Here we search 14 crystals that contain cadmium for a Fermi velocity of 6.90 ×10⁵ m/s, to within 0.30 ×10⁵ m/s. Each candidate is calculated in turn with LDA, using GPAW. The geometries come from an earlier relaxation with PBEsol.

For every candidate, the mean atomic mass is known in advance, as the table shows.

| candidate | mean atomic mass (u) |
|---|---|
| CdHgO2 (P4/mmm) | 86.25 |
| Li2TlCd (F-43m) | 82.67 |
| CdAgO2 (R-3m) | 63.07 |
| CdPd (P4/mmm) | 109.41 |
| CdPt (WC type) | 153.75 |
| CdSnSbCl (Amm2) | 97.08 |
| MnCd2 (P4/mmm) | 93.25 |
| CdSiCO (P3m1) | 42.13 |
| CdSiTeC (P3m1) | 70.03 |
| Cd3N (P-6m2) | 87.81 |
| BaCdSn2 (Amm2) | 121.79 |
| MnCdFePb (P4mm) | 107.60 |
| CdSiCS (P3m1) | 46.14 |
| Cd2SeS (R-3m) | 83.96 |

In earlier results for crystals that contain cadmium, a higher Fermi velocity mostly came with a higher mean atomic mass, so the mean atomic mass serves as a guide. The search opens with BaCdSn2, and the result is 5.99 ×10⁵ m/s. Below target. Next is CdPt, chosen for its higher mean atomic mass (153.75 u), and it gives 6.80 ×10⁵ m/s. That matches 6.90 ×10⁵ m/s closely enough, so this crystal is the one.